At which biaxial strain in the (001) plane does the density of TaMo5 (Cmmm) reach 11.08 g/cm³, within 0.02 g/cm³? We answer this with MACE-MPA-0 calculations in MACE. The calculations can be set up for the following settings and no others: -1, 0, +1 and +2 %.

At 0 %, the first calculation yields 11.36 g/cm³.

The value so far is too high. Since stretching a crystal usually lowers its density, the next run uses +2 %. It gives 11.08 g/cm³.

With 11.08 g/cm³ at +2 %, the target of 11.08 g/cm³ is met after two runs.